Which value of the share of Te replaced by Se brings GeSn2Te4 (C2/m) to the wanted lattice parameter b

My goal was a lattice parameter b of 4.15 Å for GeSn2Te4 (C2/m), within 0.01 Å, by adjusting the share of Te replaced by Se. I did the calculations in the unnamed plane-wave code at the HISS+SOC level. Of all the settings, only 0, 25, 50 and 100 % are open to me for runs.

Starting at 25 %, I got a value of 4.10 Å. That is too low, and from one run I couldn't tell which way to go, so I tried 0 % next. It gave 4.15 Å. This meets the target of 4.15 Å within the tolerance, and I ended the search after two runs.